# Search over strain along [010] under uniaxial stress for a chosen mean nearest-neighbour distance of AlGaIn2S5O (Cm)

This entry records a search over strain along [010] under uniaxial stress for AlGaIn2S5O (Cm). The target is a mean nearest-neighbour distance of 2.288 Å, within 0.001 Å, and each run is a SevenNet-l3i5 calculation in SevenNet. The available runs cover -3.6, -2.4, -1.2 and 0 % and nothing in between.

Starting at 0 %, I obtain 2.296 Å. At this point the value was too high, and it is known that stretching a crystal usually moves its atoms apart. Following that, I tried −1.2 %, which gave 2.292 Å. A linear estimate gives about −2.4 %. The nearest available setting is −2.4 %, and there the value is 2.287 Å. That is close enough, so no further runs were needed.